Screening crystals of space group P4/nmm that contain fluorine for a target volume per atom

The task is to find which of 8 crystals of space group P4/nmm that contain fluorine has a volume per atom of 15.345 Å³, within 0.300 Å³. The volume per atom is calculated for one candidate at a time with PET-MAD-S 1.6+D3(BJ) in UPET.

The mean atomic mass of each candidate is already known and is listed below.

```
candidate  mean atomic mass (u)
BaPbF4                    70.09
CaBiS2F                   66.44
BaAuTeF                  120.22
BaCuTeF                   86.87
LaOF                      57.97
BaZnSbF                   85.87
BaLiTeF                   72.72
BaAgTeF                   97.95
```

Earlier results for crystals of space group P4/nmm that contain fluorine show that those with a higher mean atomic mass mostly have a larger volume per atom. The search uses this to choose the next candidate.

1. The first candidate is BaAgTeF, with a volume per atom of 24.517 Å³.
2. The result is too high, so the next candidate has a lower mean atomic mass: LaOF, with 57.97 u. It gives 15.477 Å³.

This crystal is the one that was looked for, and the search ends after two runs.